Which biaxial strain in the (0001) plane brings the density of MnFe2Ni9 (P-3m1) to 9.21 g/cm³, within 0.04 g/cm³? Calculations with PBEsol, done in VASP 6.6.1, settle this. The available settings are -3, -1.5, 0, +1.5 and +3 %. No other setting can be run.

The first run, at +3 %, gives 8.63 g/cm³. Result so far: too low. From physics, stretching a crystal usually lowers its density. The search therefore continues with +1.5 %, which gives 8.82 g/cm³. From the last two runs, a straight line puts the target at about -1.6 %. At -1.5 %, the closest setting, the run gives 9.20 g/cm³. This is within the tolerance. The search ends.

The table gives every run in sequence.

```
strain (%)  density (g/cm³)
3                      8.63
1.5                    8.82
-1.5                   9.20
```